# Longitudinal speed of sound across crystals of three elements: finding a crystal with a set value

Suppose a longitudinal speed of sound of 3.2 km/s is required, within 0.2 km/s. Which of 10 crystals of three elements provides it? We calculate candidates one at a time, using MACE with MACE-MPA-0. For each candidate, the volume per atom from earlier calculations is listed here.

| candidate | volume per atom (Å³) |
|---|---|
| ErCo4Si (P-6m2) | 13.639 |
| Li2MnCl4 (I4/mmm) | 20.122 |
| ZnCd3O4 (Pm-3m) | 12.852 |
| MgTl2N2 (R-3m) | 16.086 |
| Nb3CN2 (P-6m2) | 11.186 |
| FeCoB2 (Amm2) | 7.804 |
| TiSn3O8 (C222) | 13.522 |
| Al4As3P (Pmm2) | 22.659 |
| Cd4S3O (Pm-3m) | 18.995 |
| HgCdSe2 (P4/mmm) | 24.243 |

Among crystals of three elements, earlier results show that the longitudinal speed of sound is mostly lower where the volume per atom is larger. This rule guides the search.

The first candidate is TiSn3O8, whose longitudinal speed of sound comes out as 6.2 km/s. Too high, then. Next is HgCdSe2, whose volume per atom of 24.243 Å³ is larger, and it yields 3.2 km/s. Since this crystal meets the target, the search is complete after two runs.